I wanted to find the pressure at which the volume per atom of NiCu2Sn (F-43m) reaches 13.0 Å³, within 0.1 Å³, using PET-OMat-S calculations in UPET 0.3.1. The available settings are limited to 0, 5, 10 and 15 GPa, and I have no runs at any other value.

I started at 0 GPa and obtained 13.8 Å³. The value so far is too high. Since pressure lowers the volume per atom, I moved to 10 GPa, which gave 13.0 Å³. The result lies within the tolerance of the target, so no further runs are needed.